This section describes a search for the biaxial strain in the (0001) plane at which the calculated effective electron mass of Mo2SeS3 (P3m1) equals 0.510 mₑ within 0.008 mₑ. All runs used PBE+D3(BJ) as implemented in VASP 6.6.1. Runs are available at -3, -1.5, 0 and +1.5 % and at no other settings.

The initial setting of 0 % results in 0.570 mₑ. Since the first value is above the target and its dependence on the setting is not yet known, a second run at +1.5 % was made. The result is 0.619 mₑ. A straight line through the last two runs reaches the target at about -1.8 %. The nearest available setting is -1.5 %, which gives 0.511 mₑ. This meets the target within the tolerance, and the search is therefore complete.

The runs discussed in this section are tabulated below in order of execution.

| strain (%) | electron mass (mₑ) |
|---|---|
| 0 | 0.570 |
| 1.5 | 0.619 |
| -1.5 | 0.511 |